The task was to find the strain along [111] under uniaxial stress at which the mean nearest-neighbour distance of InSb (zinc blende) reached 2.842 Å, within 0.001 Å. This was determined with r2SCAN calculations in the unnamed code. The calculations could be set up at -1, -0.5, 0, +0.5 and +1 % and at no other settings.

At 0 %, the initial run yielded 2.839 Å. Because stretching a crystal usually moves its atoms apart, and because the value so far was too low, the search continued with +1 %. This run gave 2.842 Å. This satisfied the target value, 2.842 Å, within the tolerance. The search was stopped after two runs.